Screening crystals that contain sulfur for a given effective hole mass

The search covers 12 crystals that contain sulfur, with the goal of an effective hole mass of 0.50 mₑ to within 0.04 mₑ. Candidates are calculated one by one with LDA as implemented in FLEUR. Structural relaxation was done separately, with r2SCAN+D3(BJ), before the properties were calculated. The following table summarizes the minimum direct gap of the candidates, as obtained in earlier calculations.

| candidate | structure | minimum direct gap (eV) |
|---|---|---|
| WS2 | R3m | 1.8 |
| ZrSn3S8 | P2/m | 0.9 |
| SnS2 | P6_3mc | 1.4 |
| HfS2 | P6_3mc | 1.7 |
| SnSeS | P3m1 | 1.2 |
| SnS2 | CdI2 type | 1.7 |
| ZrSn3Se4S4 | P-3m1 | 0.9 |
| Sn4TeS7 | P3m1 | 0.7 |
| GaInS2 | P-3m1 | 0.9 |
| ZrSeS | P3m1 | 1.2 |
| BiSI | Pnma | 1.6 |
| HfSeS | P3m1 | 1.5 |

Among crystals that contain sulfur, a larger minimum direct gap has mostly gone with a larger effective hole mass in earlier results, and the search makes use of this.

For the first candidate, HfS2, the calculated effective hole mass is 0.74 mₑ. This is too high, so the next candidate should have a smaller minimum direct gap: SnS2 (P6_3mc), with 1.4 eV. It gives 1.37 mₑ. With SnS2 (P6_3mc), the result moves away from the target rather than toward it. The minimum direct gap is evidently not all that counts, and further candidates are needed. Because the last result is too high, the search moves to a crystal with a smaller minimum direct gap, namely Sn4TeS7 (0.7 eV). The result is 0.47 mₑ. This crystal meets the target of 0.50 mₑ within the tolerance, and the search ends after three runs.